# Matching a prescribed electron affinity within films with (11-20) faces

Which of 10 films with (11-20) faces has an electron affinity of 3.82 eV, to within 0.04 eV? The electron affinity is obtained candidate by candidate from PBEsol calculations in GPAW. A relaxation with PBE preceded these calculations and supplied the crystal structures. Each candidate's band gap has been determined in earlier calculations. The values are as follows.

\begin{tabular}{lrrr}
\hline
candidate & crystal structure & film & band gap (eV) \\
\hline
GaAuTe2(11-20) & R3m & 6.8 Å & 0.25 \\
Zn2CdTe3(11-20) & P3m1 & 8.9 Å & 1.59 \\
ZnHgBiBr(11-20) & P3m1 & 7.0 Å & 0.65 \\
GeSn2C(11-20) & P3m1 & 7.9 Å & 0.34 \\
MnCdSe2(11-20) & R3m & 8.6 Å & 0.48 \\
SiSnC2(11-20) & P6\_3mc & 8.4 Å & 0.36 \\
GaInP2(11-20) & P3m1 & 8.1 Å & 1.64 \\
NaBiF4(11-20) & R-3m & 6.2 Å & 3.73 \\
Cd3Hg3Te2Se4(11-20) & – & 7 Å, Se at the surface & 0.77 \\
Ga2PN(11-20) & P3m1 & 7.1 Å & 1.04 \\
\hline
\end{tabular}

Among films with (11-20) faces, a larger band gap has in earlier results mostly gone together with a smaller electron affinity, and the selection follows this relation.

For the first candidate, Cd3Hg3Te2Se4(11-20), the calculation gives 4.73 eV.

This is too high, so a crystal with a larger band gap is taken next: GaInP2(11-20), whose band gap is 1.64 eV. It gives 3.83 eV.

This crystal is therefore the one sought, and the search ends.